## Finding the biaxial strain in the (010) plane that gives Si2GeO6 (C222) a chosen minimum direct gap

Sought: the biaxial strain in the (010) plane at which Si2GeO6 (C222) has a minimum direct gap of 5.38 eV, within 0.01 eV. Calculations with r2SCAN in GPAW. Prior structure relaxation: PBEsol. Runs are possible only at 0, +1, +2 and +3 %.

Starting at 0 %, the result is 5.41 eV.

With the value from the extreme setting too high, the search moves inward to +1 %, which gives 5.36 eV.

Search ended without a match. Results for the adjacent settings 0 % and +1 % enclose 5.38 eV but are outside tolerance. +1 % comes closest with 5.36 eV, and a straight line between the two crosses the target near +0.6 %.